Searching crystals of space group R-3m for a target density

Which of 12 crystals of space group R-3m has a density of 17.49 g/cm³, within 0.50 g/cm³? We answer this by calculating one candidate at a time with r2SCAN in the unnamed plane-wave code.

We already know the mean atomic mass of all candidates, as listed here.

```json
[
  {"candidate": "GeSn4Te5", "mean atomic mass (u)": 118.5},
  {"candidate": "Sc2GeS", "mean atomic mass (u)": 48.7},
  {"candidate": "Ti4C3O", "mean atomic mass (u)": 30.4},
  {"candidate": "Hf3C2", "mean atomic mass (u)": 111.9},
  {"candidate": "Li2Pt3SN8", "mean atomic mass (u)": 53.1},
  {"candidate": "Sn2Pb3Se5", "mean atomic mass (u)": 125.4},
  {"candidate": "Li3Zn2", "mean atomic mass (u)": 30.3},
  {"candidate": "Ta4W3", "mean atomic mass (u)": 182.2},
  {"candidate": "Ti2AlN", "mean atomic mass (u)": 34.2},
  {"candidate": "Sn2SeS3", "mean atomic mass (u)": 68.8},
  {"candidate": "AgPt", "mean atomic mass (u)": 151.5},
  {"candidate": "TlCuO2", "mean atomic mass (u)": 75.0}
]
```

For crystals of space group R-3m, earlier results indicate that the density is mostly higher when the mean atomic mass is higher. The next candidate is chosen with this in mind.

Run 1: Ti2AlN, which gives 4.31 g/cm³.

The value falls short of the target. A candidate with a higher mean atomic mass is Ta4W3 (182.2 u), and its result is 17.23 g/cm³.

Hence this crystal is the one we set out to find, and the search ends.